Search over share of Zn replaced by Mg for a target lattice parameter c of ZnO (wurtzite)

The aim was to find the share of Zn replaced by Mg at which the lattice parameter c of ZnO (wurtzite) reached 5.277 Å, within 0.002 Å. This was determined by calculations with CHGNet 0.3.0 in the chgnet package. The calculations were restricted to 0, 5.56, 12.5 and 25 %, and no other settings were available.

The search began at 0 %, where the result was 5.283 Å. Because the opening run sat at an extreme of the range and its result exceeded the target, the search continued from the one side left open. Setting 12.5 % was tried next and yielded 5.273 Å.

Drawing a straight line through the two most recent results gave an estimate of about 7.5 %. At 5.56 %, the nearest setting available, the value was 5.278 Å. The value was within the tolerance, so the search concluded after three runs.